The question is which of 10 single layers has an electron affinity of 3.310 eV within 0.060 eV. To answer it, we calculate the electron affinity with SCAN in GPAW, taking the candidates one by one.

From earlier calculations we already know the band gap of each candidate, as listed in the following table.

\begin{tabular}{lr}
\hline
candidate & band gap (eV) \\
\hline
InTe & 1.87 \\
SnSe2 & 1.09 \\
HfSe2 & 0.97 \\
CuI & 2.51 \\
InCuTe2 & 0.95 \\
PtS2 & 2.19 \\
InCuSe2 & 1.39 \\
GaS & 2.85 \\
ZnAl2S4 & 1.98 \\
InSe & 1.94 \\
\hline
\end{tabular}

For single layers, earlier results suggest that the band gap and the electron affinity tend to move in opposite directions: a larger band gap mostly comes with a smaller electron affinity. This helps us choose among the candidates.

1. Beginning with SnSe2, we find an electron affinity of 5.240 eV.
2. This is too high, so a crystal with a larger band gap is chosen next: CuI, with a band gap of 2.51 eV. It gives 2.453 eV.
3. A linear estimate from the last two results places the target near a band gap of 2.07 eV. Among those left, ZnAl2S4 comes closest with 1.98 eV, and the calculation gives 3.347 eV.

Since this is within the tolerance of the target, this crystal is the one we were looking for.